At which biaxial strain in the (001) plane does the density of HfTi3Si8 (C222) reach 5.349 g/cm³, within 0.020 g/cm³? We answer this with LDA calculations in GPAW 26.7.0. The choice of setting is limited to -1, 0, +1 and +2 %.

First run: 0 %, giving 5.379 g/cm³.
The last result is too high, and stretching a crystal usually lowers its density. The next setting is +1 %. It yields 5.294 g/cm³.
The search ends without a match. The target of 5.349 g/cm³ sits between the results for 0 % and +1 %. These settings are adjacent, and neither result is close enough. The best is 0 %, giving 5.379 g/cm³. Interpolating linearly gives an estimate of about +0.4 %.